We looked for the biaxial strain in the (100) plane that brings the volume per atom of CuInS2 (I-42d) to 21.07 Å³, with a tolerance of 0.02 Å³, using r2SCAN in the unnamed plane-wave code. The calculations could be done at -3, -2, -1 and 0 % only.

The first run, at 0 %, gives 21.21 Å³.
So far the value is too high. We know that stretching a crystal usually gives it more volume, so the next step was -1 %, which gave 21.07 Å³.
That is within the tolerance, so the search stops here.